**Screening crystals with the fluorite structure for a given band gap**

The question is which of 12 crystals with the fluorite structure reaches a band gap of 2.96 eV, with a tolerance of 0.20 eV. LAK calculations in VASP 6.6.1 test one candidate at a time. The calculations start from structures already relaxed with PBEsol.

Already available for each candidate is its mean atomic mass, as follows.

| candidate | mean atomic mass (u) |
|---|---|
| SiO2 | 20 |
| HfO2 | 70 |
| RuO2 | 44 |
| SnF2 | 52 |
| WSi2 | 80 |
| NiPt2 | 150 |
| CrO2 | 28 |
| TbH2 | 54 |
| MoO2 | 43 |
| RhO2 | 45 |
| SrF2 | 42 |
| IrO2 | 75 |

For crystals with the fluorite structure, earlier results show that the band gap is mostly smaller when the mean atomic mass is higher, so the next candidate is chosen with that in mind. IrO2 comes first. Its band gap is 0.00 eV. Since the value is too low, CrO2 follows, with its lower mean atomic mass of 28 u. The result is 0.42 eV. The value falls short, so the next candidate has a lower mean atomic mass: SiO2 (20 u), giving 2.91 eV. Its result matches the target of 2.96 eV within the tolerance, and the search stops after three runs.